In this part we want to find the thickness of a film with (100) faces at which the mean nearest-neighbour distance of Mg2Zn3O5 (C2/m) reaches 2.030 Å, within 0.004 Å. To answer this we ran calculations with MACE-MPA-0+D3(BJ) in MACE 0.3.16. The calculations could be done at 3.4, 6.8, 10.2 and 13.6 Å only.

At 13.6 Å, the result is 2.076 Å. The value from the first run, at the extreme setting, was too high. With only one direction left to go, we moved on to 6.8 Å. This run gave 2.032 Å. The result at 6.8 Å, 2.032 Å, is within the tolerance, so 6.8 Å is our answer. The search took two runs.